Which pressure brings the density of LiV4BiO12 (P-1) to 4.987 g/cm³? We accept results within 0.020 g/cm³. Each run is done with VASP 6.6.1 at the LAK level. Runs can be done at 0, 2.5, 5, 7.5 and 10 GPa and nowhere else. Any answer has to come from one of these settings.

Starting point: 0 GPa. This gives 4.628 g/cm³.
So far the result is too low. From physics, pressure raises the density. The next setting is chosen on the side this points to. 5 GPa gives 4.885 g/cm³.
A straight line through the last two runs reaches the target at about 7.0 GPa. The nearest available setting is 7.5 GPa, which gives 4.992 g/cm³.
This value is close enough to the target of 4.987 g/cm³. The search took three runs.